**Screening crystals that contain lithium for a chosen band gap**

Which of 13 crystals that contain lithium has a band gap of 3.63 eV, within 0.10 eV? The band gap is computed one candidate at a time with HSEsol in the unnamed plane-wave code. Geometries come from an earlier relaxation with r2SCAN.

The mean atomic mass is already known for each candidate:

| candidate | structure | mean atomic mass (u) |
|---|---|---|
| LiBiO3 | R-3 | 52.8 |
| Li2GaInO4 | C2/m | 32.8 |
| Li2CuO2 | Immm | 21.9 |
| LiNbO3 | C2/c | 29.6 |
| Li2PdO2 | Immm | 30.5 |
| Li2NiO2 | Immm | 20.9 |
| LiNiP2O7 | C2 | 21.8 |
| LiInSnO4 | Pmc2_1 | 43.5 |
| LiC | Immm | 9.5 |
| NaLiC2 | Imm2 | 13.5 |
| CsLiMoS4 | F-43m | 52.0 |
| LiTiSnBiO6 | R3 | 47.8 |
| Li2BiSbO6 | P4/m | 44.1 |

The choice uses a trend from earlier results for crystals that contain lithium: where the mean atomic mass is higher, the band gap is mostly smaller.

Starting with Li2PdO2: 3.12 eV. As the value fell short of the target, Li2CuO2, whose mean atomic mass is lower at 21.9 u, was calculated next and gave 2.84 eV. That went against the rule of thumb: Li2CuO2 is further from the target, so more than the mean atomic mass matters. As the value fell short of the target, NaLiC2, whose mean atomic mass is lower at 13.5 u, was calculated next and gave 4.68 eV. Joining the last two results by a straight line, the target falls at a mean atomic mass of about 18.3 u. Next is Li2NiO2, at 20.9 u: 3.69 eV. This crystal fits, so the search stops.